At which pressure does the density of Y4MgScOs2 (R-3m) come to 7.72 g/cm³, within 0.02 g/cm³? We answer this with calculations using PBE in VASP. Calculations were possible only at 0, 1.5, 3 and 4.5 GPa.

We start at 0 GPa, which gives 7.45 g/cm³. The value so far is too low. Since pressure raises the density, the next setting should lie on the side that corrects this, so we try 1.5 GPa, which gives 7.58 g/cm³. A linear estimate from the last two runs puts the target near 3.1 GPa, so we run at 3 GPa, the closest setting available, and get 7.71 g/cm³. Since the result now agrees with the target within the tolerance, no further runs are needed.